**Screening crystals of two elements for a target minimum direct gap**

The goal is a minimum direct gap of 2.9 eV, with a tolerance of 0.2 eV. We go through 12 crystals of two elements one at a time and calculate the minimum direct gap with PBEsol+D3(BJ) in VASP 6.6.1.

Earlier calculations give the volume per atom of each candidate, as listed below.

| candidate | volume per atom (Å³) |
|---|---|
| GaSe (P6_3/mmc) | 23.066 |
| MgSe (rock salt) | 19.410 |
| MgF2 (P6_3/mmc) | 12.783 |
| MgO (rock salt) | 9.072 |
| SiO2 (I-4) | 15.546 |
| MgTe (rock salt) | 24.605 |
| MgCl2 (P6_3/mmc) | 24.765 |
| SnC (wurtzite) | 15.752 |
| Al2O3 (R-3c) | 8.436 |
| K2Te (antifluorite) | 41.531 |
| InSe (P6_3/mmc) | 27.622 |
| MgS (rock salt) | 16.729 |

Earlier results for crystals of two elements show that those with a larger volume per atom mostly have a smaller minimum direct gap. This guides the choice of the next candidate.

We start with MgTe, which gives 2.5 eV.

The result lies below the target. We move to a smaller volume per atom and take GaSe (23.066 Å³), which yields 0.9 eV.

The result for GaSe moves away from the target, against the rule of thumb, so the volume per atom does not decide the outcome alone. The search continues. Since the value is too low, the next choice is MgF2, with a smaller volume per atom of 12.783 Å³. The calculation returns 5.8 eV.

The last two results suggest, by a linear estimate, a volume per atom of about 18.869 Å³, so the next candidate is MgSe (19.410 Å³). Its result is 2.8 eV.

This crystal matches the target of 2.9 eV, so no further candidate is needed.